At which thickness of a film with (001) faces does the work function of W2MoSi6 (C2/m) reach 4.69 eV, within 0.03 eV? To answer this, calculations with PBE in the unnamed code are run at several settings. For this question we are restricted to runs at 4.5, 8.9, 13.4 and 17.9 Å.

We begin at 8.9 Å, where the calculation yields 4.08 eV.

This is too low, and a single run does not tell us which way to move, so a second run is made at 17.9 Å. It gives 4.02 eV.

The direction proved wrong, so we go to the other side, to 4.5 Å, where the result is 4.69 eV.

This meets the target of 4.69 eV within the tolerance, and so the search is finished.